We want to find the shear strain between [100] and [010] at which the minimum direct gap of PbF2 (P2_12_12_1) comes to 4.297 eV, to within 0.006 eV, using PBE calculations in Quantum ESPRESSO 7.5. Before these calculations, the structures had already been relaxed with PBEsol. We can run the calculation at 0, +2.25, +4.5 and +6.75 %, but not at settings between these values.

A first run at 0 % yields 4.373 eV.

The first run already used the setting at the end of the range, and its value came out too high. Only settings on one side remain, so the next run used +2.25 %, which gave 4.342 eV.

Drawing a straight line through the last two results puts the target at roughly +5.5 %. The next run was therefore at +4.5 %, the nearest available setting, and gives 4.301 eV.

That meets the target of 4.297 eV within the tolerance, which ends the search after three runs.